## Search over pressure for a wanted band gap of Hf3GeO8 (Cmmm)

Calculations with HSE06@PBE in GPAW determine the pressure that brings the band gap of Hf3GeO8 (Cmmm) to 2.995 eV within 0.010 eV. The structures used had been relaxed with r2SCAN. Calculations can be run at 0, 3, 6, 9 and 12 GPa and at no other settings.

At 6 GPa: 2.955 eV. Too low. One run does not show which way to go, so a second run at 0 GPa: 2.811 eV. The last two runs, joined by a straight line, put the target near 7.7 GPa. At 9 GPa, the closest setting available: 2.992 eV. The search is complete after three runs, as this result lies within tolerance.